The aim is to find which of 12 crystals that contain gallium has a minimum direct gap of 3.10 eV, within 0.10 eV. The minimum direct gap is calculated with WC in GPAW, one candidate at a time. Structural relaxation preceded these calculations and was done with PBE. The table lists the known mean atomic mass of every candidate.

| candidate | structure | mean atomic mass (u) |
|---|---|---|
| Ga2Se3 | Cc | 75.27 |
| GaBiO4 | P3_121 | 57.12 |
| Al2GaSbAs2 | Cm | 65.88 |
| Y5GaN6 | P3m1 | 49.86 |
| AlGa4P5 | Cm | 46.07 |
| GaSbO4 | P3_121 | 42.58 |
| Al5GaN6 | P3m1 | 24.06 |
| GaPO4 | P3_121 | 27.45 |
| LaGa2BiO6 | P4/mmm | 58.33 |
| Ga2AsP | Pmc2_1 | 61.34 |
| AlGa3In2N6 | Cm | 45.82 |
| GaAsO4 | P3_121 | 34.77 |

Earlier results for crystals that contain gallium show that those with a higher mean atomic mass mostly have a smaller minimum direct gap, which guides the choice. The minimum direct gap of Ga2AsP, the first candidate, comes out as 0.77 eV. The result is too low. Next is GaPO4, whose mean atomic mass is lower (27.45 u), giving 4.49 eV. A linear estimate from the last two results gives a mean atomic mass of about 40.11 u. The closest remaining candidate, GaSbO4 at 42.58 u, yields 2.18 eV. The last two results, joined by a straight line, point to a mean atomic mass of about 36.55 u. The nearest candidate left is GaAsO4 (34.77 u), which gives 3.05 eV. This lies within tolerance, so this crystal is the one sought.